Goal: a band gap of 0.267 eV (within 0.004 eV) for Si5Ge6Sn (Pm), reached by changing the strain along [100] under uniaxial stress. Calculations were done with GFN1-xTB in tblite 0.8.0. Calculations could be set up at -0.8, 0, +0.8 and +1.6 % and at no other settings.

We started at 0 %, which gave 0.296 eV. The value was above the target. Since the direction was not yet known, we tried +0.8 % next and got 0.264 eV.

With that, the target was met and the search was closed. An interpolation between the runs gave about +0.725 % as the setting for exactly 0.267 eV.